The task is to find, among 11 crystals that contain antimony, a crystal whose volume per atom is 29.71 Å³ within 0.60 Å³. We use rev-vdW-DF2 in VASP 6.6.1 and calculate one candidate after the other. We already know the mean atomic mass of all candidates. They are listed below.

| candidate | structure | mean atomic mass (u) |
|---|---|---|
| Al2Ga2Sb3P | Cmm2 | 74 |
| Sb2S3 | Pnma | 68 |
| Ga3InSbN3 | P3m1 | 61 |
| AuGe2SbO5 | P3m1 | 60 |
| AlGa2SbN2 | P3m1 | 53 |
| AlIrSb2O6 | Pmm2 | 56 |
| AlGa3In2Sb6 | P3m1 | 100 |
| Bi4Sb2Se3 | P-3m1 | 146 |
| Ga3SbTe6 | R3m | 110 |
| GaSb | zinc blende | 96 |
| Ga2In2SbAs3 | P3m1 | 89 |

Earlier results tell us something useful here: among crystals that contain antimony, the volume per atom is mostly larger when the mean atomic mass is higher. The choice of candidates follows this trend.

1. Starting with Sb2S3, we get a volume per atom of 24.23 Å³.
2. Since we are below the target, we move to a higher mean atomic mass and try Ga2In2SbAs3, with a mean atomic mass of 89 u. This gives 27.79 Å³.
3. From a linear estimate based on the last two runs, the target should lie at a mean atomic mass near 100 u. The closest candidate left is AlGa3In2Sb6, with 100 u. Its result is 31.59 Å³.
4. Drawing a straight line through the last two points, we expect the target at a mean atomic mass of about 95 u. We pick GaSb, whose mean atomic mass of 96 u is nearest, and get 29.40 Å³.

This lies within the tolerance of the target, so we have found our crystal.